To find out which biaxial strain in the (0001) plane gives AlGa4P4N (R3m) a volume per atom of 16.94 Å³, within 0.06 Å³, we carry out a series of r2SCAN calculations in the unnamed plane-wave code. Calculations are available only at the following settings: -4.5, -3, -1.5 and 0 %.

At −3 %, the first run gives 17.39 Å³.

The value so far is too high. Since stretching a crystal usually gives it more volume, the next setting to try is −4.5 %, which gives 16.97 Å³.

This is within the tolerance, so the search ends here after two runs.